Which of 10 films with (11-20) faces had an ionisation energy of 5.762 eV, within 0.070 eV? We calculated one candidate after another with PW91 in GPAW 26.7.0. The geometries used here came from an earlier relaxation with PBE.

The table below lists the band gap of each candidate from earlier calculations.

| candidate | crystal structure | film | band gap (eV) |
|---|---|---|---|
| Ge2SnTe2Se(11-20) | P3m1 | 6.3 Å | 0.63 |
| ZnCdSeS(11-20) | P3m1 | 4.1 Å | 2.65 |
| Al4Ga6Bi5Sb5(11-20) | – | 9 Å, Bi at the surface | 0.60 |
| Ga2SbP(11-20) | P3m1 | 6.2 Å | 0.42 |
| CaGa2As2(11-20) | R-3m | 8.1 Å | 0.25 |
| MgZnTe2(11-20) | P3m1 | 13.4 Å | 1.90 |
| AlGa2Sb3(11-20) | P3m1 | 8.8 Å | 0.76 |
| ZrCdSeC(11-20) | P3m1 | 8.0 Å | 0.85 |
| Al4Ga6Sb5P5(11-20) | – | 9 Å, P at the surface | 0.53 |
| GaAlP2(11-20) | P3m1 | 3.9 Å | 2.11 |

For films with (11-20) faces, a larger band gap had mostly come with a higher ionisation energy in earlier results, so the search followed that trend. We started with Al4Ga6Bi5Sb5(11-20), which gave 4.107 eV. This was too low, so the next candidate had a larger band gap: ZnCdSeS(11-20), at 2.65 eV. It gave 6.165 eV. A linear estimate from the last two results gave a band gap of about 2.25 eV. The closest remaining candidate was GaAlP2(11-20) (2.11 eV), which gave 5.766 eV. This was the crystal being looked for, and the search ended there.